We ask at which isotropic strain the volume per atom of InSb (zinc blende) reaches 34.3 Å³, within 0.1 Å³, and answer this with calculations using PBEsol in the unnamed code. We restrict the runs to -3, -2, -1.5, -1, -0.5, 0, +1, +1.5, +2, +2.5 and +3 %, and no intermediate settings are computed.

We begin at -0.5 % and obtain 34.1 Å³. The value so far is too low. Since a stretched lattice has more volume per atom, the search moves to +2 %, which gives 36.8 Å³. The results at -0.5 % and +2 % fall on either side of the target. A run at +1 %, in between, gives 35.7 Å³. Since the runs at -0.5 % and +1 % bracket the target, we try 0 %, which lies between them, and obtain 34.6 Å³. The search ends without a match. Settings -0.5 % and 0 % bracket the target of 34.3 Å³, yet both miss it by more than the tolerance. The nearer result belongs to -0.5 %, at 34.1 Å³, and a straight line through the two results crosses the target at about -0.30 %.